This search covers 9 crystals that contain gallium and looks for a minimum direct gap of 0.44 eV within 0.09 eV, using LDA as implemented in GPAW for one candidate after another.

From earlier calculations we already know the formation energy of every candidate. Here they are:

```
candidate         formation energy (eV/atom)
Ga2SbP (P-4m2)                       -0.2013
GaSe (P-6m2)                         -0.5515
GaBAs2 (P-6m2)                        0.7342
Ga2Cu2Se3S (C2)                      -0.5180
NaGaS2 (I-42d)                       -1.0298
CsGaF4 (I-4m2)                       -2.7710
Ga3Sb2P (Imm2)                       -0.1913
AlGaInAs3 (P3m1)                     -0.3109
Ga3InP4 (P-4m2)                      -0.3340
```

To pick candidates we lean on earlier results for crystals that contain gallium: those with a higher formation energy mostly have a smaller minimum direct gap.

1. Our first calculation is for AlGaInAs3: 0.21 eV.
2. Too low. The next candidate is Ga2Cu2Se3S, with a lower formation energy of -0.5180 eV/atom, and it gives 0.38 eV.

That meets the target of 0.44 eV within the tolerance, and the search stops here.